Target for Si3Ge (P3m1): mean nearest-neighbour distance of 2.3746 Å, tolerance 0.0010 Å. The setting varied is strain along [0001] under uniaxial stress. Calculations use PBE in GPAW. The grid of settings is fixed at -1.6, -0.8, 0, +0.8 and +1.6 %, so every run has to use one of these.

First run at -0.8 % gives 2.3817 Å.

Current result: too high. Because stretching a crystal usually moves its atoms apart, -1.6 % is the setting to try next. The run gives 2.3750 Å. This is within tolerance of the target, so the search ends.